For CuSbS2 (Pnma), we searched for the biaxial strain in the (100) plane yielding a volume per atom of 20.276 Å³ within 0.080 Å³, with each run calculated at the r2SCAN level in the unnamed code. Runs can be carried out only at -2.4, -1.2, 0, +1.2 and +2.4 %, with no intermediate settings.

Starting at -1.2 %, we obtain 20.602 Å³. With the current value too high, the choice of the next setting follows from the fact that stretching a crystal usually gives it more volume. Accordingly, -2.4 % is calculated next and yields 20.234 Å³.

With this result inside the tolerance, the search stops, having taken two runs in total. An exact value of 20.276 Å³ would correspond, by interpolation, to about -2.26 %.